Search over share of La replaced by Lu for a target mean nearest-neighbour distance of LaAlO3 (cubic perovskite)

I searched for the share of La replaced by Lu that gave LaAlO3 (cubic perovskite) a mean nearest-neighbour distance of 1.979 Å within 0.004 Å, calculating each setting with MACE-MPA-0 in MACE 0.3.16. I was limited to runs at 0, 25, 50, 75 and 100 %, so no intermediate settings were tried.

The first run, at 50 %, gave 2.020 Å. This was too high. With only one result I could not tell which way to move, so the second run was at 0 %, giving 2.065 Å.

A linear estimate from the previous two points gave about 96 %. I ran the nearest available setting, 100 %, which gave 1.980 Å. Since that was close enough to 1.979 Å, no further runs were needed.